## Looking among point defects in crystals that contain vanadium for a given substitution energy

Among 13 point defects in crystals that contain vanadium, I want the one whose substitution energy comes to 0.76 eV within 0.06 eV. The substitution energy is calculated with PET-MAD-S 1.6 in UPET, candidate by candidate.

For each candidate the change in volume per atom is already known from earlier calculations, as follows.

| candidate | crystal structure | defect | change in volume (%) |
|---|---|---|---|
| Ti3VSi4 | Pmmm | Zr-doped, cell of 32 atoms | 1.780 |
| LaVGe3 | P6_3/mmc | Ba-doped, cell of 30 atoms | 1.038 |
| V6SiAs | Pm-3 | Ge-doped, cell of 32 atoms | 0.258 |
| VAlC2 | R3m | Ga-doped, cell of 28 atoms | 0.320 |
| V | bcc | Ag-doped, cell of 54 atoms | 0.365 |
| VSiC2 | P3m1 | In-doped, cell of 32 atoms | 3.146 |
| ZrV2 | cubic Laves | Sc-doped, cell of 24 atoms | 0.183 |
| TaV2 | cubic Laves | Mo-doped, cell of 24 atoms | −0.985 |
| V3Ge | Pm-3n | In-doped, cell of 32 atoms | 1.813 |
| VMo3N4 | P-3m1 | Nb-doped, cell of 32 atoms | 1.477 |
| ScVO4 | I4_1/amd | W-doped, cell of 36 atoms | 1.744 |
| VIr3 | I4/mmm | Cu-doped, cell of 32 atoms | −0.421 |
| V2AlC | P6_3/mmc | P-doped, cell of 32 atoms | 3.814 |

For point defects in crystals that contain vanadium, earlier results suggest that the substitution energy is mostly higher where the change in volume per atom is larger. I pick candidates on that basis. Run 1 is Ge-doped V6SiAs, giving 0.65 eV. The result is too low. Next is Ag-doped V, with a change in volume per atom of 0.365 %, which is larger. It gives 0.77 eV. That is the one. I stop here.